The question here is at which biaxial strain in the (0001) plane the maximum zone-centre phonon frequency without LO shift of CaCN2 (R-3m) reaches 2090 cm⁻¹, within 1 cm⁻¹. I answered it with PBEsol calculations in Quantum ESPRESSO. I should say that runs are possible at -0.75, 0, +0.75 and +1.5 % and at nothing in between.

I started at +0.75 %, which gave 2079 cm⁻¹. That is too low, and from one run alone it isn't clear which way to go, so the second run was at -0.75 %. It gave 2090 cm⁻¹. This result is close enough to 2090 cm⁻¹, so no further runs are needed. The search took two runs in total.